## Which of the crystals of space group R3m that contain phosphorus has the band gap I am after

Using PBE in FLEUR, I compute the band gap of one candidate after another among 12 crystals of space group R3m that contain phosphorus until one is at 0.59 eV to within 0.04 eV. Candidates with their mean atomic mass, known in advance:

\begin{tabular}{lr}
\hline
candidate & mean atomic mass (u) \\
\hline
AlInP2 & 50.9 \\
Ga3InSbP3 & 67.3 \\
GaBP2 & 35.6 \\
ZnSiSbP & 61.5 \\
Zr2Co2SbP & 75.5 \\
Ti2AlPd2P & 61.1 \\
InTlP2 & 95.3 \\
GaInSbP & 84.3 \\
Al2GaInAs2P2 & 56.3 \\
AlBP2 & 24.9 \\
In2AsP & 83.9 \\
AlGaAsP & 50.7 \\
\hline
\end{tabular}

From what I have seen before for crystals of space group R3m that contain phosphorus, the band gap tends to fall as the mean atomic mass rises. I pick candidates on that basis. First run: AlGaAsP, with a band gap of 1.08 eV. Too high. I moved to Ga3InSbP3, whose mean atomic mass is higher (67.3 u), and got 0.21 eV. The linear estimate from the last two results is a mean atomic mass of about 60.0 u. The closest remaining candidate is Ti2AlPd2P, at 61.1 u, which gives 0.58 eV. Ti2AlPd2P comes out at 0.58 eV, which meets the target of 0.59 eV.